Candidates: 15 crystals that contain sulfur. Target density 1.4 g/cm³ ± 0.2 g/cm³. One calculation per candidate, PBE, VASP. Table of candidates with mean atomic mass, known in advance:

```
candidate         structure  mean atomic mass (u)
BeS3                  Fm-3m                  26.3
CaS                  I4/mmm                  36.1
TmZnS3     cubic perovskite                  66.1
SnPb2S3                  P1                 104.9
SnS3                  Fm-3m                  53.7
Li3S2                  Pmna                  17.0
Be3S2                P4/mmm                  18.2
Zr2SeS2              P4/mmm                  65.1
MgBe2SO2               P4mm                  17.7
Hf3S5                  Pmmm                  87.0
Au3SbS3               Pm-3m                 115.5
ZrS2               P4_2/mnm                  51.8
SiS4                  I-43m                  31.3
BeAu2S2              P4/mmm                  93.4
HfSeS4               P4/mmm                  64.3
```

Earlier results for crystals that contain sulfur show that a higher mean atomic mass mostly goes with a higher density. This guides the choice of candidates here.

First candidate: BeS3. Density: 3.1 g/cm³. Above target, so lower mean atomic mass next: Li3S2, mean atomic mass 17.0 u, gives 1.3 g/cm³. This is the crystal sought. Search closed.